Search for a target energy above the bulk among sheets that contain germanium

Which of 9 sheets that contain germanium comes to an energy above the bulk of 0.350 J/m², within 0.009 J/m², was determined through successive SevenNet-0+D3(BJ) calculations in SevenNet, one candidate per run. The mean nearest-neighbour distance of each candidate is known from earlier calculations and is listed in the following table.

\begin{tabular}{lrr}
\hline
candidate & form & mean nearest-neighbour distance (Å) \\
\hline
CdGeBr6 & 3 layers & 2.55 \\
MgGeBr6 & single layer & 2.53 \\
GeSn3Se7S & 2 layers & 2.63 \\
GeSn2Se6 & 3 layers & 2.61 \\
LaYGeI2 & 2 layers & 3.05 \\
GaGeTe & single layer & 2.52 \\
Ge2CO2 & 5 layers & 1.85 \\
GeAsSe & single layer & 2.41 \\
Si3Ge3As2P4 & single layer & 2.32 \\
\hline
\end{tabular}

Earlier results for sheets that contain germanium show that those with a larger mean nearest-neighbour distance mostly have a lower energy above the bulk, and this trend guided the choice. A calculation for LaYGeI2, the first candidate, yields 0.192 J/m². This is too low, so a crystal with a smaller mean nearest-neighbour distance is taken next: GeSn2Se6, with a mean nearest-neighbour distance of 2.61 Å. It gives 0.304 J/m². A straight line through the last two results puts the target at a mean nearest-neighbour distance of about 2.43 Å. Of the remaining candidates, GeAsSe comes closest with 2.41 Å, and it gives 0.350 J/m². This crystal is therefore the one that was sought, and the search ended there.